Search for the pressure that gives Zr2HfTiSi4 (Pmm2) the wanted change in volume per atom

Calculations with PBEsol (VASP) were used to establish which pressure brings the change in volume per atom of Zr2HfTiSi4 (Pmm2) to -7.12 %, with a tolerance of 0.30 %. At 3, 6, 9 and 12 GPa, and at no other setting, runs could be performed.

A value of -4.45 % is obtained in the first run, at 6 GPa. A second run at 3 GPa is needed, since the first value lies above the target and says nothing about the direction. It returns -2.32 %. A linear estimate from the last two points puts the target near 9.8 GPa, so the next run is at 9 GPa, the closest available setting. It yields -7.32 %. The result meets the target of -7.12 % within the tolerance, which ends the search.